# Screening crystals that contain carbon for a target minimum optical phonon frequency

Among 14 crystals that contain carbon, we look for one with a minimum optical phonon frequency of 44.4 cm⁻¹ within 6.0 cm⁻¹, calculating candidates one at a time with r2SCAN in the unnamed plane-wave code.

Previously calculated volumes per atom of the candidates are given in the table below.

```
candidate	volume per atom (Å³)
Si7GeC8 (Pm)	10.523
HfTaNb2C4 (I-4m2)	11.481
ZrTiC2 (I4_1/amd)	11.679
Nb2AlC (P6_3/mmc)	14.544
CsCN (Amm2)	25.596
WSi3C4 (P3m1)	10.977
NbWCN (Pmm2)	10.691
Ge4C (I-4m2)	17.938
CaC2 (C2/m)	16.152
GePb2C (P-4m2)	25.004
Ta2Mo2CN (I-4m2)	12.759
HfTiC2 (P4/nmm)	11.404
ZrV2C3 (I4/mmm)	10.430
NbAlWC (P-6m2)	13.825
```

For crystals that contain carbon, earlier results indicate that the minimum optical phonon frequency is mostly lower where the volume per atom is larger. This guides the choice. CaC2 comes first and gives 95.3 cm⁻¹. This is too high, so a crystal with a larger volume per atom follows: Ge4C (17.938 Å³), which gives 66.5 cm⁻¹. A larger volume per atom should lower the result, so GePb2C (25.004 Å³) is calculated next, giving 46.6 cm⁻¹. This crystal matches the target of 44.4 cm⁻¹ within tolerance and is the one sought, found after three runs.